For Ti3Co4Ag (C2/m), the aim is to find the share of Ti replaced by Nb at which the maximum atomic spin moment comes to 0.613 μB within 0.020 μB. Calculations with PBEsol, carried out in VASP, settle the matter. At our disposal are runs at the settings 33.3, 66.7, 83.3 and 100 % and at no others, and it is within this set that the answer has to be found.

The first run, at 66.7 %, gives 0.889 μB. The value so far lies above the target, but one run alone does not reveal the direction in which to move, so a second is made at 83.3 %, giving 0.960 μB. As the result has moved away from the target, the search turns back to 33.3 %, on the other side, where the result is 0.602 μB. The result falls within the tolerance of the target, and the search is complete after three runs. If one interpolates between the runs, the value of exactly 0.613 μB corresponds to about 34.6 %.